Our goal here is a lattice parameter a of 4.54 Å for GeTe (R3m), within 0.02 Å. We vary the share of Ge replaced by Pb and calculate each setting with HSE06 in VASP. The runs are limited to 0, 25, 50, 75 and 100 %, and nothing in between.

We start at 0 % and get 4.18 Å. Starting at an end of the range, we get a value that is too low. That leaves one direction to search in. 50 % comes next and gives 4.45 Å. A straight line through the last two runs hits the target at about 67 %. The nearest setting we can use is 75 %, and it gives 4.55 Å. That is within the tolerance, so we stop here after three runs.

The table below lists every run from above, in the order we ran them.

```
share replaced (%)  a (Å)
0                    4.18
50                   4.45
75                   4.55
```